Selecting a crystal with a target ionisation energy from films that contain oxygen

We searched 10 films that contain oxygen for a crystal whose ionisation energy equals 6.1 eV to within 0.2 eV, calculating one candidate at a time with r2SCAN in VASP. The geometries used here were taken from earlier relaxations with PBE.

Previously calculated values of the band gap for the candidates are summarised below.

| candidate | crystal structure | film | band gap (eV) |
|---|---|---|---|
| Al2O3(110) | C2/m | 8.6 Å | 3.840 |
| GeO2(0001) | P3_121 | 11.5 Å | 3.920 |
| Si3SO5(100) | – | 13 Å, S at the surface | 0.952 |
| YClO(100) | P4/nmm | 9.8 Å | 4.880 |
| CaO(110) | rock salt | 3.4 Å | 2.811 |
| TaPO(010) | P2_1/c | 5.7 Å | 0.245 |
| Si5S2O8(001) | – | 9 Å, S at the surface | 3.329 |
| SiO2(100) | rutile | 10.6 Å | 5.348 |
| MgCdO2(110) | P4/mmm | 11.5 Å | 0.893 |
| SiGeO4(100) | P-42_1m | 8.7 Å | 3.460 |

Among films that contain oxygen, earlier results showed that the ionisation energy was mostly higher where the band gap was larger, and candidates were chosen accordingly. For Si3SO5(100), the first crystal calculated, the result was 4.5 eV. Since the value fell short of the target, the next candidate had a larger band gap. This was CaO(110) (2.811 eV), which gave 4.0 eV. For CaO(110), the value moved away from the target in spite of the rule of thumb. Other factors besides the band gap evidently played a role, and further candidates were calculated. Since the value fell short of the target, the next candidate had a larger band gap. This was YClO(100) (4.880 eV), which gave 6.2 eV. This matched the target of 6.1 eV within the tolerance, so this crystal was the one being looked for.